The target was a formation energy of -0.7619 eV/atom, with a tolerance of 0.0700 eV/atom, and the candidates were 13 crystals that contain silicon. Each run used PBEsol in GPAW 26.7.0 and covered a single candidate.

The table below lists the volume per atom of each candidate, taken from earlier calculations.

```
candidate             volume per atom (Å³)
Ti3TaSi8 (Cm)                       14.147
WSiGe (Pmmn)                        14.171
HfWSi (P3m1)                        17.458
HfTiSi2 (Pmc2_1)                    15.769
Ti2SiSnO8 (Imm2)                    10.182
LaIr3SiGe (P6_3/mmc)                17.003
Zr3Hf2SiCN3 (Imm2)                  13.213
Si2Ge2SnC (Imm2)                    19.123
Zr2HfTiSi4 (Pm)                     16.518
Ru2SiGe (P2_1/m)                    13.917
CoSi (P6_3/mmc)                     14.533
Si4Ge7Sn3 (Cm)                      24.168
SiPb2C (Cm)                         21.336
```

Earlier data on crystals that contain silicon showed a larger volume per atom mostly paired with a higher formation energy. The next candidate was chosen with this in mind. Starting with Zr3Hf2SiCN3, we found a formation energy of -1.2926 eV/atom. The value lay below the target, so the search moved to a larger volume per atom. For HfTiSi2, with 15.769 Å³, the calculation gave -0.8420 eV/atom. A straight line through the last two results put the target at a volume per atom of about 16.223 Å³. Of the remaining candidates, Zr2HfTiSi4 came nearest, at 16.518 Å³, and gave -0.9329 eV/atom. The rule of thumb failed for Zr2HfTiSi4, whose result moved away from the target. Since volume per atom evidently did not settle the matter alone, we carried on. Since the value was below the target, the search moved to a larger volume per atom with HfWSi, at 17.458 Å³, which gave 0.0268 eV/atom. The linear estimate from the last two runs was a volume per atom of about 16.685 Å³. Among the crystals left, LaIr3SiGe, at 17.003 Å³, was nearest, and its calculation gave -0.7920 eV/atom. This crystal fell within the tolerance, so the search was complete after five runs.